The volume per atom of MgZn2O3 (P-3m1) depends on the pressure. We look for the setting that gives 9.33 Å³, within 0.03 Å³. Each run uses PBE in the unnamed code. Only a fixed set of settings is available: 0, 3, 6, 9 and 12 GPa.

Run one uses 0 GPa and yields 9.97 Å³. Our current result is too high. Because pressure lowers the volume per atom, we choose 3 GPa next. That run gives 9.79 Å³.

Fit a straight line to the last two points. It predicts the target at about 10.7 GPa. At 12 GPa, the nearest setting, we obtain 9.34 Å³. This meets the target of 9.33 Å³. The search ends.